Target: a transverse strain of -0.102 % for YAl2GaN4 (C2/m), within 0.020 %, set by strain along [100] under uniaxial stress. Runs use PBEsol in VASP. The choice of setting is restricted to -1, -0.5, +0.5 and +1 %.

Starting at -1 % gives 0.211 %. With the value too high and given that a crystal that is stretched in one direction usually shrinks across it, the next run uses +0.5 %. It gives -0.097 %. At +0.5 %, -0.097 % meets the target of -0.102 %, after two runs.